# Matching a required volume per atom within crystals that contain magnesium

A volume per atom of 21.415 Å³, to within 0.800 Å³, is sought among 12 crystals that contain magnesium. One candidate at a time is calculated with r2SCAN in VASP. The candidates are listed below together with their known mean atomic mass.

\begin{tabular}{lrr}
\hline
candidate & structure & mean atomic mass (u) \\
\hline
LaMg & CsCl type & 81.6 \\
MgCu2 & I4/mmm & 50.5 \\
MgTe & P4\_2/mnm & 76.0 \\
Li2MgCd & P6\_3/mmc & 37.6 \\
MgAg2GeSe4 & I-4 & 78.6 \\
MgHCl & P6\_3/mmc & 20.3 \\
Mg2AsBr & R3m & 50.9 \\
MgHfO3 & R3c & 50.2 \\
MgSnSeC & Amm2 & 58.5 \\
Mg2TeS & I-42d & 52.1 \\
MgSc2 & P6\_3/mmc & 38.1 \\
MgCu3O4 & P3m1 & 34.9 \\
\hline
\end{tabular}

In earlier results for crystals that contain magnesium, the mean atomic mass and the volume per atom mostly rise together: a higher mean atomic mass is accompanied by a larger volume per atom. The choice of candidates follows this trend.

A first calculation is made for Mg2AsBr, giving 28.712 Å³. As the value lies above the target, Li2MgCd is selected, having a lower mean atomic mass of 37.6 u. It gives 21.285 Å³. The crystal looked for is thus identified, its result matching the target of 21.415 Å³.